Finding the thickness of a hydrogen-capped film with (110) faces that gives SiGe (zinc blende) a target electron affinity

This search asks which thickness of a hydrogen-capped film with (110) faces gives SiGe (zinc blende) an electron affinity of 3.45 eV, within 0.03 eV. The calculations are done with r2SCAN in the unnamed plane-wave code. Runs can be done at 3.9, 7.9, 11.8 and 15.7 Å, but not at any setting in between or beyond.

At 11.8 Å, the first result is 3.38 eV. We are below the target, and with only one run we cannot say which way to go. Trying 15.7 Å gives 3.45 eV. This result is close enough, so no further runs are needed.